In this part I wanted to find out which of 10 crystals that contain gallium has a mean nearest-neighbour distance of 2.8809 Å, within 0.0200 Å. I calculated the mean nearest-neighbour distance for one candidate at a time with PET-MAD-S 1.6 in UPET. The table below lists the mean atomic mass of each candidate, which was already known.

| candidate | structure | mean atomic mass (u) |
|---|---|---|
| GaSb | P6/mmm | 95.7 |
| Ga7Sb3P4 | Cm | 69.8 |
| CaLiGaAs2 | P3m1 | 53.3 |
| Al2Ga2As3P | R3m | 56.1 |
| Ga3InSb2P2 | R3m | 78.7 |
| Y3Sc4GaN8 | Pmmm | 39.3 |
| LaGaO3 | Imma | 51.3 |
| GaAlN2 | Cm | 31.2 |
| Ga4AsN3 | P-43m | 49.5 |
| Al5GaIn2As8 | I-4m2 | 64.6 |

Since earlier results for crystals that contain gallium show that a higher mean atomic mass mostly means a larger mean nearest-neighbour distance, I used the mean atomic mass to decide where to look next.

I started with Ga7Sb3P4, which gave 2.4214 Å.

This was too low, so I chose a crystal with a higher mean atomic mass next: GaSb, whose mean atomic mass is 95.7 u. It gave 2.8854 Å.

This crystal matches the target of 2.8809 Å within the tolerance, which ended my search.